We search 10 crystals that contain selenium for a band gap of 0.324 eV, within 0.040 eV, calculating one candidate at a time with BLYP in Quantum ESPRESSO 7.5. All calculations start from structures relaxed with r2SCAN.

Each candidate's mean atomic mass is known beforehand and is given here.

| candidate | structure | mean atomic mass (u) |
|---|---|---|
| Zn2SeS | Cm | 60.45 |
| Pd3Bi2Se2 | C2/m | 127.88 |
| HgPb2Se3 | Immm | 141.98 |
| SnSe | rock salt | 98.84 |
| Zn5TeSeS3 | Imm2 | 62.97 |
| Cd2SeS | Cm | 83.96 |
| Cd2SeS | P3m1 | 83.96 |
| PdTeSe | P3m1 | 104.33 |
| CdPbSe2 | P3m1 | 119.39 |
| Cd4Te3Se | Amm2 | 113.93 |

For crystals that contain selenium, earlier results indicate that the band gap is mostly smaller where the mean atomic mass is higher. The choice of candidates follows this. A first calculation for HgPb2Se3 gives 0.000 eV. Being below the target, this calls for a lower mean atomic mass. Pd3Bi2Se2, at 127.88 u, gives 0.000 eV. The value is too low, so we turn to Cd4Te3Se, whose mean atomic mass is lower at 113.93 u. Its result is 0.297 eV. The crystal matches the target value 0.324 eV within the tolerance, which ends the search.